### Searching crystals that contain phosphorus for a wanted density of states near the Fermi level

Which of these 11 crystals that contain phosphorus has a density of states near the Fermi level of 0.403 states/eV per atom, within 0.020 states/eV per atom? We calculate the density of states near the Fermi level for one candidate at a time, using PBEsol in the unnamed code. Before we start, it helps to look at the mean nearest-neighbour distance of each candidate. These values come from earlier calculations:

```
candidate  structure  mean nearest-neighbour distance (Å)
GaP        NiAs type                                 2.55
Ga3BP2N2          Pm                                 1.95
SiSnP2         I-42d                                 2.39
HfCu2P2        P-3m1                                 2.35
Al4PN3          P3m1                                 1.95
GaP          WC type                                 2.58
B4PN3           P3m1                                 1.61
CuSiP2         I-42d                                 2.24
In2BAsP2          Cm                                 2.20
AlP         P6_3/mmc                                 2.35
InP          WC type                                 2.77
```

Earlier results tell us something useful about crystals that contain phosphorus: when the mean nearest-neighbour distance is larger, the density of states near the Fermi level is mostly higher as well. This guides which candidate we pick.

Our first candidate, AlP, gives 0.168 states/eV per atom. The value is below the target. We move to a larger mean nearest-neighbour distance and pick InP, with 2.77 Å, which gives 0.475 states/eV per atom. Following a straight line through the two latest results, we want a mean nearest-neighbour distance near 2.67 Å. GaP (WC type), with 2.58 Å, is the closest one left. It gives 0.405 states/eV per atom. This crystal meets the target of 0.403 states/eV per atom, so no more candidates need to be checked. In total the search took three runs.